Sought: a crystal, out of 10 crystals of space group Pm that contain carbon, whose volume per atom is within 0.3 Å³ of 20.9 Å³. Method: PBEsol. Program: GPAW 26.7.0. One candidate per run.

Candidates and their known mean atomic mass:

| candidate | mean atomic mass (u) |
|---|---|
| SiGePbC | 80 |
| Si2Ge3C3 | 39 |
| GeSnPb3C3 | 106 |
| Si4Ge3C | 43 |
| Si2Pb3C3 | 89 |
| ZrSi7Ge3C5 | 35 |
| NbSi2Sn2PbC2 | 77 |
| Si2Sn3C3 | 56 |
| SiGe8Sn6C5 | 69 |
| Si5C3 | 22 |

Among crystals of space group Pm that contain carbon, a higher mean atomic mass mostly goes with a larger volume per atom, according to earlier results. The choice of the next candidate follows this trend.

First, ZrSi7Ge3C5 is calculated, giving 13.5 Å³.

Since the result falls short of the target, the search turns to Si2Pb3C3, whose mean atomic mass is higher, at 89 u. Its result is 20.9 Å³.

This is within the tolerance of the target, so this crystal is the one sought.